Matching a required minimum direct gap within crystals of space group Pm that contain nitrogen

Out of 8 crystals of space group Pm that contain nitrogen, I want one whose minimum direct gap comes to 1.85 eV within 0.04 eV. The calculations use LDA in CP2K, and I do them for one candidate at a time.

For each candidate, the mean nearest-neighbour distance is known from earlier calculations:

```
candidate,mean nearest-neighbour distance (Å)
Y2GaInN4,2.07
Si2GeSn3N8,1.82
Sc2GaInN4,2.02
AlIn3N4,2.01
Sc2GaBN4,1.78
MgScGaSnN4,2.00
SiGe5N8,1.79
Y2GaBN4,1.81
```

Earlier results for crystals of space group Pm that contain nitrogen show that those with a larger mean nearest-neighbour distance mostly have a smaller minimum direct gap. This relation guides the choice among the candidates.

Starting with AlIn3N4, I obtain a minimum direct gap of 0.46 eV. Below the target, so next comes SiGe5N8, whose mean nearest-neighbour distance is smaller at 1.79 Å. It gives 3.14 eV. That is too high, so the next candidate should have a larger mean nearest-neighbour distance. I chose MgScGaSnN4, whose mean nearest-neighbour distance is 2.00 Å. It gives 1.44 eV. The value lies below the target, which points to a smaller mean nearest-neighbour distance. The next candidate is Si2GeSn3N8, with 1.82 Å, and it yields 1.84 eV. This crystal meets the criterion, so I stopped after four runs.